**Finding the biaxial strain in the (001) plane that gives NiCu (P4/mmm) a chosen density**

At which biaxial strain in the (001) plane does the density of NiCu (P4/mmm) reach 9.51 g/cm³, within 0.01 g/cm³? This section answers the question with PBEsol calculations in VASP. Keep in mind that the settings are fixed in advance. Only -2.4, -1.6, -0.8 and 0 % can be used.

A first calculation at 0 % yields 9.40 g/cm³.

To correct a value that is too low, we use the fact that stretching a crystal usually lowers its density. This leads to −1.6 %, and the run gives 9.51 g/cm³. That is close enough to 9.51 g/cm³, and no further runs are needed.